### Finding the biaxial strain in the (0001) plane that gives ZnGeN2 (R-3m) the wanted minimum direct gap

The aim here is to find the biaxial strain in the (0001) plane at which the minimum direct gap of ZnGeN2 (R-3m) reaches 1.04 eV, within 0.01 eV. The calculations use PBE in FLEUR MaX-R8.1. We took the crystal structures as relaxed beforehand with PBEsol. The settings available for the runs were -2.4, -1.2, 0, +1.2 and +2.4 %, and no others.

At 0 %, the first calculation gives 1.11 eV. Since the value is too high and one run leaves the direction open, we add a run at -1.2 %, giving 1.19 eV.

A straight line through the last two runs reaches the target at about +1.1 %. The nearest available setting is +1.2 %, which gives 1.04 eV. With this result inside the tolerance, we can stop the search.